### Crystals that contain zinc: selecting by elastic constant C12

We search 11 crystals that contain zinc for an elastic constant C12 of 19.00 GPa, within 4.00 GPa. The calculations use SevenNet-l3i5 in SevenNet 0.13.0. One candidate is done at a time. Earlier calculations give the mean nearest-neighbour distance of each candidate:

| candidate | mean nearest-neighbour distance (Å) |
|---|---|
| La2ZnSiO6 (P4/mmm) | 2.01 |
| MgZn3SnO6 (R3m) | 2.02 |
| ZnCuAs (half-Heusler) | 2.56 |
| Zn2In2CdO6 (R3m) | 2.07 |
| Zn5Hg2SeS6 (R3m) | 2.40 |
| Sc2ZnO4 (R3m) | 2.03 |
| Mg3Zn4O7 (R3m) | 2.00 |
| NaEuZn2 (P4/mmm) | 3.20 |
| ZnGaCu2 (P4/mmm) | 2.63 |
| Mg3ZnSe4 (Pm-3m) | 2.74 |
| MgZn3Cu2O6 (R3) | 1.98 |

The choice rests on earlier results for crystals that contain zinc. In these, the elastic constant C12 mostly falls as the mean nearest-neighbour distance rises.

The first candidate is MgZn3SnO6. Its elastic constant C12 comes out at 128.86 GPa. Too high. Next comes a crystal with a larger mean nearest-neighbour distance, Mg3ZnSe4 (2.74 Å). Result: 47.15 GPa. The last result is too high. So a crystal with a larger mean nearest-neighbour distance is next: NaEuZn2, with 3.20 Å. It gives 16.29 GPa. This is the crystal that was sought.